Among 11 crystals with the rock-salt structure, the task is to identify a crystal whose volume per atom equals 14.88 Å³ within 1.00 Å³. Each candidate in turn is calculated with BLYP in the unnamed plane-wave code.

The known values of the mean atomic mass for the candidates are collected in the following table.

```json
[
  {"candidate": "CoO", "mean atomic mass (u)": 37},
  {"candidate": "KI", "mean atomic mass (u)": 83},
  {"candidate": "MnSe", "mean atomic mass (u)": 67},
  {"candidate": "LaTe", "mean atomic mass (u)": 133},
  {"candidate": "TiH", "mean atomic mass (u)": 24},
  {"candidate": "NbC", "mean atomic mass (u)": 52},
  {"candidate": "NaCl", "mean atomic mass (u)": 29},
  {"candidate": "CaO", "mean atomic mass (u)": 28},
  {"candidate": "FeO", "mean atomic mass (u)": 36},
  {"candidate": "BaO", "mean atomic mass (u)": 77},
  {"candidate": "PbS", "mean atomic mass (u)": 120}
]
```

Earlier results suggest a useful rule for crystals with the rock-salt structure: where the mean atomic mass is higher, the volume per atom is mostly larger as well. The search followed this rule in choosing candidates. For KI, the first candidate, the volume per atom is 49.19 Å³. This is too high, so a crystal with a lower mean atomic mass is tried next: TiH, whose mean atomic mass is 24 u. It gives 9.44 Å³. The last two results define a straight line that reaches the target at a mean atomic mass of about 32 u. Of the candidates not yet calculated, NaCl (29 u) is closest, and its result is 23.91 Å³. Since the result lies above the target, the next candidate should have a lower mean atomic mass. This is CaO, with 28 u, and its calculation gives 14.44 Å³. This value meets the target within the tolerance, so this crystal is the one being looked for.